The question is which of 10 crystals of space group C2/m reaches a mean nearest-neighbour distance of 3.0091 Å, with a tolerance of 0.0300 Å. PBE calculations in VASP test one candidate at a time. The known mean atomic masses of the candidates are listed below.

```
candidate    mean atomic mass (u)
BaCaAl8                      39.3
Y9Sc2InN12                   48.9
Mn4HgO8                      42.2
Ba4TaGaO8                    66.3
YAlSi2O7                     25.8
Pb12TeSeS10                 125.6
MnZnO2                       38.1
ZrNb7N8                      53.4
Al3Co2Cu                     43.7
Li2Au3Cl6                    74.3
```

For crystals of space group C2/m, earlier results show that the mean nearest-neighbour distance is mostly larger when the mean atomic mass is higher, so the next candidate is chosen with that in mind. The first candidate is Mn4HgO8, and its mean nearest-neighbour distance comes out as 2.0470 Å. That is too low, so a crystal with a higher mean atomic mass comes next: Pb12TeSeS10, with 125.6 u. It gives 3.0064 Å. Its result matches the target of 3.0091 Å within the tolerance, and the search stops after two runs.